### Searching crystals of three elements for a target maximum atomic spin moment

Among 15 crystals of three elements, we look for one with a maximum atomic spin moment of 2.29 μB, to within 0.10 μB. Candidates are calculated one after another with LDA in CP2K. The structures used here come from an earlier relaxation with PBE. The density of states near the Fermi level of every candidate is already known from earlier calculations. The table lists these values.

```
candidate     structure  DOS within 0.2 eV of the Fermi level (states/eV per atom)
MgFeB4           P6/mmm                                                       0.39
AlCoNi     half-Heusler                                                       1.56
Cr3Fe3Pb2         P-6m2                                                       2.00
Mn6GeSn          P4/mmm                                                       1.12
CrMoC2             R-3m                                                       0.52
Cr2PI              Amm2                                                       0.67
MnNi2Ge         Heusler                                                       0.64
Mn3CoSi4             R3                                                       0.73
Fe3CoB2            Fmm2                                                       0.76
Mn2FeGe            Ama2                                                       0.88
TiMnCo2         Heusler                                                       0.48
Mn2NCl             P3m1                                                       0.71
MnNiGe         P6_3/mmc                                                       0.73
Mn3GeC            Pm-3m                                                       0.73
CaMnPb2          I4/mmm                                                       0.71
```

Guide for the search: in earlier results for crystals of three elements, a higher density of states near the Fermi level mostly came with a smaller maximum atomic spin moment.

1. First comes Mn3CoSi4, whose maximum atomic spin moment is 0.75 μB.
2. This is too low, so the next candidate has a lower density of states near the Fermi level: MgFeB4, at 0.39 states/eV per atom. It gives 2.27 μB.

This crystal is the one sought, and the search ends.